**Among crystals that contain molybdenum: a crystal with a target elastic constant C11**

Among 10 crystals that contain molybdenum, the one with an elastic constant C11 of 517.47 GPa, within 10.00 GPa, is sought. The elastic constant C11 is calculated for one candidate at a time, with PBEsol in the unnamed code.

Values of volume per atom from earlier calculations are available for all candidates. They are shown here.

```
candidate,volume per atom (Å³)
Ta5W4Mo (P4/mmm),16.46
NbMoSi (P3m1),16.14
MoSi2C3 (P3m1),11.09
ZrHfMo4N6 (P312),10.41
AlNi2Mo (Heusler),12.46
CoMo2 (I4/mcm),13.61
TiMoC2 (P4/mmm),9.95
TiMo3 (Pm-3n),15.51
ZrNb2MoN4 (P-6m2),10.57
VMoC (P3m1),11.42
```

Among crystals that contain molybdenum, a larger volume per atom has mostly been found together with a lower elastic constant C11. The choice of candidates is guided by this.

For CoMo2, taken first, an elastic constant C11 of 428.77 GPa is found. Too low a value is found. Next comes AlNi2Mo, whose volume per atom is smaller, at 12.46 Å³. The result is 233.13 GPa. For AlNi2Mo, the value moved the wrong way. The volume per atom is therefore not the only factor. The search goes on. Being too low, the result pointed to a smaller volume per atom. TiMoC2 (9.95 Å³) was calculated next and gave 600.47 GPa. A linear estimate points to a volume per atom of about 10.52 Å³. Among the remaining crystals, ZrNb2MoN4 is closest (10.57 Å³). For it, 572.41 GPa is found. By a linear estimate, a volume per atom of about 11.78 Å³ is needed. The closest remaining candidate is VMoC (11.42 Å³). The result is 517.17 GPa. VMoC gives 517.17 GPa. This meets the target of 517.47 GPa. The search took five runs.